The aim is to find which of 9 crystals that contain niobium has a density of states near the Fermi level of 0.356 states/eV per atom, within 0.010 states/eV per atom. The density of states near the Fermi level is calculated for one candidate at a time with PBE in CP2K 2026.2. The table below lists the volume per atom of every candidate, taken from earlier calculations.

| candidate | volume per atom (Å³) |
|---|---|
| Nb2VSi5Ge (I4mm) | 14.567 |
| HfNb2MoN4 (Pmm2) | 10.742 |
| NbW2Mo (P4mm) | 16.479 |
| Ti3NbSi2Ge2 (Pmmm) | 15.821 |
| Zr2Nb4C3 (P-3m1) | 15.053 |
| NbAsI (Cm) | 26.698 |
| TaNb2C3 (Immm) | 11.288 |
| TiNb3WC5 (R3m) | 10.835 |
| Ta2Nb3C5 (R-3m) | 11.168 |

For crystals that contain niobium, earlier results show that a larger volume per atom mostly goes with a higher density of states near the Fermi level, and the choice of candidates followed this trend.

Zr2Nb4C3 is calculated first, with a result of 0.606 states/eV per atom. Since the value is too high, the next candidate is HfNb2MoN4, with a smaller volume per atom of 10.742 Å³. Its result is 0.181 states/eV per atom. A straight line through the last two results suggests a volume per atom near 12.517 Å³. Of those remaining, TaNb2C3 (11.288 Å³) is closest, and it gives 0.334 states/eV per atom. The result is below the target, so we choose a crystal with a larger volume per atom, namely Nb2VSi5Ge (14.567 Å³). It gives 0.354 states/eV per atom. The search stopped here, since this crystal gives the required value within the tolerance.